Our question is which of 13 crystals that contain gallium has a formation energy of -0.75 eV/atom, allowing a tolerance of 0.06 eV/atom. We calculate the formation energy with PBE in ABINIT, one candidate after another. Before calculating anything, we collect the known mean atomic mass of every candidate in a table.

```
candidate     structure  mean atomic mass (u)
ScAl2GaN4            Cm                 28.08
MgZn4GaOs2         R-3m                 92.00
Ga2PN             P-4m2                 46.11
AlGa2As2N         I-4m2                 55.05
ScGa3        Cu3Au type                 63.53
Ga2In4As3N3          Cm                 72.13
Ga10SbAsP8           Pm                 57.09
GaAlN2            P-4m2                 31.18
Al2GaInN4          P3m1                 36.82
GaInO3             R-3c                 46.51
Ga2InN3            Imm2                 49.38
AlGa3O6              R3                 33.21
GaInP2             P3m1                 61.62
```

Earlier work on crystals that contain gallium shows a trend that helps here, since a higher mean atomic mass tends to come with a higher formation energy. Following this trend, we can pick the next candidate more sensibly.

The first candidate is MgZn4GaOs2, and the calculation gives a formation energy of 0.20 eV/atom. To bring the value down toward the target, we pick a crystal with a lower mean atomic mass, namely ScGa3 with 63.53 u. It yields -0.50 eV/atom. From a linear estimate based on the last two results, the target lies at a mean atomic mass of about 53.36 u. Among those left, AlGa2As2N is nearest (55.05 u) and gives -0.18 eV/atom. With AlGa2As2N, the value went the wrong way, so the mean atomic mass cannot be the only thing that counts. The search goes on. Since the result is too high, the next candidate should have a lower mean atomic mass. Al2GaInN4, at 36.82 u, gives -0.71 eV/atom. So this is the crystal we were looking for, with a result close enough to -0.75 eV/atom. The search took four runs.